## Picking out one of the crystals that contain gallium by its density

The search covers 14 crystals that contain gallium, looking for a density of 5.4 g/cm³ within 0.3 g/cm³, and each candidate is calculated individually with PBEsol in VASP. Each candidate comes with a known mean atomic mass, listed here.

| candidate | mean atomic mass (u) |
|---|---|
| GaS (P6_3/mmc) | 50.9 |
| Al3Ga5As8 (R3m) | 64.3 |
| Ga3InP4 (Cm) | 56.0 |
| GaInAs2 (P1) | 83.6 |
| GaSn3 (P6_3/mmc) | 106.5 |
| ScGa3 (Cu3Au type) | 63.5 |
| GaAl3N4 (P4/mmm) | 25.8 |
| GaInTlAs3 (C222_1) | 102.3 |
| Al7GaO12 (P1) | 22.5 |
| Rb2KGaF6 (Fm-3m) | 39.4 |
| Ga2AsN (R3m) | 57.1 |
| Ga3Au10Sn3 (P1) | 158.4 |
| Ga3InP4 (P-43m) | 56.0 |
| BaGa2Ir2 (I4/mmm) | 132.2 |

Since earlier results for crystals that contain gallium show that a higher mean atomic mass mostly comes with a higher density, that relation is used to decide which candidate to try. First up is Al7GaO12, with a result of 4.3 g/cm³. As the result lies below the target, the search continues with Rb2KGaF6, where the mean atomic mass is higher at 39.4 u, and obtains 3.8 g/cm³. The result for Rb2KGaF6 moved away from the target, against the rule of thumb, so the mean atomic mass is evidently not all that matters. The search continues regardless. Being too low, this calls for a candidate with a mean atomic mass that is higher. ScGa3, at 63.5 u, gives 6.3 g/cm³. Being too high, this calls for a candidate with a mean atomic mass that is lower. GaS, at 50.9 u, gives 3.9 g/cm³. From a straight line through the last two points, the target should lie at a mean atomic mass of around 58.8 u. Ga2AsN, at 57.1 u, is the closest of those left and gives 5.6 g/cm³. That matches the target of 5.4 g/cm³, and the search ends after five runs.